The question here is at which pressure the lattice parameter c of SnPbTeS (P4/mmm) reaches 6.091 Å, within 0.007 Å. Calculations with r2SCAN in VASP are used to answer it. Only the settings 0, 1, 2 and 3 GPa can be used for the calculations.

The first run, at 0 GPa, gives 6.185 Å. So far the result is too high. It is known that pressure usually shortens the lattice parameters, and this points to 2 GPa as the next setting. That run gives 6.109 Å. The direction was right, but the step was not large enough. A run further on, at 3 GPa, gives 6.076 Å. The search ends without a setting inside the tolerance. Settings 2 GPa and 3 GPa are neighbours, and their results bracket 6.091 Å without either falling within range. Of the two, 3 GPa comes closest with 6.076 Å. Interpolating linearly between them puts the target at about 2.5 GPa.